The hunt through films with (010) faces for a given density of states near the Fermi level

Among 11 films with (010) faces, we look for one whose density of states near the Fermi level is 0.217 states/eV per atom, give or take 0.020 states/eV per atom, using r2SCAN in the unnamed plane-wave code to calculate one candidate after another.

The following table lists the mean nearest-neighbour distance of the candidates, known from earlier calculations.

```
candidate      crystal structure    film  mean nearest-neighbour distance (Å)
NiPtGe2(010)              Pmn2_1  16.7 Å                                 2.41
Fe6Co5Ni(010)               Cmmm  11.9 Å                                 2.41
TiSi(010)                   Cmmm   8.2 Å                                 2.64
TiSiGe(010)                 Fdd2   8.6 Å                                 2.52
CoPtSi2(010)              Pmc2_1   5.9 Å                                 2.26
Pt2SiGe(010)              Pmc2_1  17.9 Å                                 2.41
NiPtSiGe(010)             P2_1/m   7.2 Å                                 2.31
Hf2TiC3(010)                Cmmm  20.3 Å                                 2.23
Hf2Ta3C5(010)               Immm   9.0 Å                                 2.17
Ta2WCN2(010)                Amm2  13.2 Å                                 2.17
Pd2SiGe(010)              Pmc2_1  18.8 Å                                 2.45
```

Earlier results for films with (010) faces show that those with a larger mean nearest-neighbour distance mostly have a higher density of states near the Fermi level. This guides the choice of the next candidate. First up is Fe6Co5Ni(010), which gives 0.532 states/eV per atom. The result lies above the target. We move to a crystal with a smaller mean nearest-neighbour distance, Hf2Ta3C5(010) (2.17 Å), and get 0.209 states/eV per atom. The value lies within the tolerance, which makes this crystal the answer to the search.